### Screening crystals of space group P4/mmm by formation energy

Here the search runs over crystals, not settings: 11 crystals of space group P4/mmm, each calculated in turn with LDA in VASP 6.6.1, until one has a formation energy of -0.538 eV/atom within 0.100 eV/atom. Here is the mean nearest-neighbour distance of each candidate, as found in earlier calculations.

```
candidate,mean nearest-neighbour distance (Å)
WMoSe6,2.43
SrNbTeO2,2.37
Sr2NbSnO6,2.17
Mg2SnPF3,2.39
Sr2HfNbO6,2.17
HfTaPb2O6,2.17
Sr2LuNbO6,2.14
SnPbTeS,3.03
Mg2PbSbBr3,2.88
Y2MnAlO6,1.98
MgPt2W,2.75
```

In earlier results for crystals of space group P4/mmm, the formation energy mostly rises with the mean nearest-neighbour distance, so a larger mean nearest-neighbour distance points to a higher formation energy. This guides our choice.

The first candidate is Y2MnAlO6, with a formation energy of -3.228 eV/atom.

Since the value is too low, the next candidate has a larger mean nearest-neighbour distance: MgPt2W with 2.75 Å, giving -0.539 eV/atom.

That matches -0.538 eV/atom closely enough, and we have found our crystal.